This search sought the strain along [100] under uniaxial stress giving SiGeO4 (P2_1/c) a volume per atom of 8.835 Å³, within 0.004 Å³. All runs used PBE with ABINIT 10.8.3. Runs were possible only at -1, -0.5, 0, +0.5 and +1 %.

The first run, at 0 %, gave 8.794 Å³. The last value came out too low. As stretching a crystal usually gives it more volume, the appropriate side was clear, and +0.5 % produced 8.815 Å³. From a straight line through the last two points, the target lay at about +0.98 %. A run at the nearest available setting, +1 %, returned 8.837 Å³. This was close enough to 8.835 Å³ to end the search. In total it took three runs.

The table below records every run from this study in the order it was carried out.

```
strain (%)  volume per atom (Å³)
0                          8.794
0.5                        8.815
1                          8.837
```